# Searching crystals with the wurtzite structure for a target band gap

Using VASP 6.6.1 with HSE06, band gap is calculated candidate by candidate to find which of 8 crystals with the wurtzite structure reaches 1.66 eV within 0.10 eV. For each candidate, the mean nearest-neighbour distance from earlier calculations is shown below.

| candidate | mean nearest-neighbour distance (Å) |
|---|---|
| CdO | 2.201 |
| GaN | 1.946 |
| HgS | 2.565 |
| ZnTe | 2.659 |
| CdTe | 2.841 |
| InN | 2.155 |
| AlN | 1.886 |
| BP | 1.951 |

Earlier results for crystals with the wurtzite structure indicate that those with a larger mean nearest-neighbour distance mostly have a smaller band gap, which is used to guide the search.

The calculation for CdO comes first and returns 1.10 eV. Since the value is too low, InN is tried next, having a smaller mean nearest-neighbour distance of 2.155 Å. It yields 0.74 eV. The result for InN moved away from the target, against the rule of thumb, so mean nearest-neighbour distance is not the only factor. The search continues. A smaller mean nearest-neighbour distance is needed, and BP (1.951 Å) is calculated next, returning 1.67 eV. The result matches the target of 1.66 eV, so this crystal is the one sought.